Share of Rh replaced by In and the longitudinal speed of sound of CuRhO2 (R-3m)

At which share of Rh replaced by In does the longitudinal speed of sound of CuRhO2 (R-3m) reach 5.382 km/s, within 0.030 km/s? Calculations with PBEsol in VASP answer this. Only the settings 0, 33.3, 66.7 and 100 % are available for runs.

A first run at 66.7 % gives 5.497 km/s. The value is too high. A single run gives no direction, so we try 100 %. The result is 5.361 km/s. This matches the target within the tolerance, so the search ends after two runs. The runs suggest, by interpolation, that 5.382 km/s is reached exactly at about 94.9 %.